# Finding the biaxial strain in its plane that gives CoTe2 (single layer) a chosen mean nearest-neighbour distance

The biaxial strain in its plane is adjusted until the mean nearest-neighbour distance of CoTe2 (single layer) lies within 0.001 Å of 2.559 Å. Each run uses PBE as implemented in GPAW. The available runs cover the settings -1, 0, +1 and +2 %. No other setting can be run.

Starting at 0 %, the calculation returns 2.549 Å. The last result was too low. The correction follows from the fact that stretching a crystal usually moves its atoms apart. The next run was made at +2 %. This gave 2.561 Å. The target falls between the values obtained at 0 % and +2 %. A run at +1 %, which lies in between, gives 2.555 Å. The search ends without a setting that meets the target. The results for the neighbouring settings +1 % and +2 % enclose the target of 2.559 Å. Both lie outside the tolerance. The better of the two is +2 %, which gives 2.561 Å. Interpolating linearly between them gives about +1.7 % for the target.